**Finding the biaxial strain in the (10-10) plane that gives Zr2Hf2N3 (R3m) a chosen density of states near the Fermi level**

The task is to find the biaxial strain in the (10-10) plane at which Zr2Hf2N3 (R3m) has a density of states near the Fermi level of 0.580 states/eV per atom, within 0.007 states/eV per atom, using AM05 in SIESTA. All structures had first been relaxed, using PBE. The choice is limited to -2.25, -1.5, -0.75 and 0 %, since runs are possible only there.

The first run, at 0 %, gives 0.641 states/eV per atom. At the first setting, which lies at one end of those available, the value is too high. It follows that the next candidate is -1.5 %. This run gives 0.535 states/eV per atom. The last two runs, joined by a straight line, point to about -0.86 %. At -0.75 %, the nearest available setting, the value is 0.576 states/eV per atom. This is within the tolerance, so the search ends after three runs.

Below, each run appears in the order in which it was made.

| strain (%) | DOS within 0.2 eV of the Fermi level (states/eV per atom) |
|---|---|
| 0 | 0.641 |
| -1.5 | 0.535 |
| -0.75 | 0.576 |